WMoSeS3 (P3m1): determination of the share of S replaced by P required for a specified lattice parameter c

The aim is to establish, by MACE-MPA-0+D3(BJ) calculations in MACE, the share of S replaced by P at which the lattice parameter c of WMoSeS3 (P3m1) equals 12.5597 Å to within 0.0100 Å. The settings that can be calculated are 0, 3.7, 8.33 and 16.67 %. Values in between cannot be run.

At 3.7 % the result is 12.5148 Å. The value is below the target. With only one point the direction is unknown, so we tried 8.33 %, which gives 12.4495 Å. On a linear estimate the target lies at roughly 0.5 %, so the next run was at 0 %. It gives 12.5643 Å. The result is within tolerance of the target of 12.5597 Å, and the search closes here.